Here 13 crystals of space group P4/mmm are searched for a density of 6.70 g/cm³, within 0.30 g/cm³. rev-vdW-DF2 runs in CP2K 2026.2 take them one after another.

The mean atomic mass is already known for every candidate:

```
candidate   mean atomic mass (u)
Rb2AlTlCl6                  61.5
ReWO6                       58.3
SnPbSe2                    121.0
CaPbS2                      77.8
Pb2TeS                     143.5
SrMgSe2                     67.5
SiH2Se                      27.3
ZrSiN2                      36.8
ZrHfC2                      73.4
BaPd2P2                     82.4
K2PdF4                      37.2
HfTaB2                      95.3
Na2HF                       16.5
```

Among crystals of space group P4/mmm, those with a higher mean atomic mass mostly have a higher density, according to earlier results. The choice follows that.

SrMgSe2 comes first, with a density of 4.15 g/cm³. Below target, so HfTaB2 is chosen for its higher mean atomic mass of 95.3 u. It yields 12.31 g/cm³. Joining the last two results by a straight line points to a mean atomic mass of roughly 76.2 u. CaPbS2 lies nearest with 77.8 u and yields 5.08 g/cm³. The last two points suggest, on a straight line, a mean atomic mass of about 81.7 u. With 82.4 u, BaPd2P2 is the closest remaining choice, giving 6.54 g/cm³. The search ends here, after four runs. This crystal is the one sought.